# HfTiN (Pmn2_1): density as controlled by biaxial strain in the (010) plane

The question addressed here is what biaxial strain in the (010) plane gives HfTiN (Pmn2_1) a density of 9.933 g/cm³, to within 0.010 g/cm³. Each step is a calculation with PBEsol, carried out in VASP. The available settings are limited to -1.2, 0, +1.2 and +2.4 %.

The search begins at 0 %, which yields 9.819 g/cm³.

The value so far is too low. Since stretching a crystal usually lowers its density, the next run used −1.2 %, which gave 9.930 g/cm³.

The result falls within the tolerance, which completes the search.